The Fermi velocity of HfN (zinc blende) as a function of the biaxial strain in the (110) plane

Using CP2K with PBEsol, we search for the biaxial strain in the (110) plane at which the Fermi velocity of HfN (zinc blende) equals 7.88 ×10⁵ m/s to within 0.01 ×10⁵ m/s. We are restricted here to a fixed set of settings, namely -1, 0, +1 and +2 %.

We start with +2 % and obtain 7.80 ×10⁵ m/s. Since the first run sat at an extreme setting and gave too low a value, only one direction is left to search. The next run used +1 %. It gave 7.88 ×10⁵ m/s. This value is close enough to the target, so the search is finished.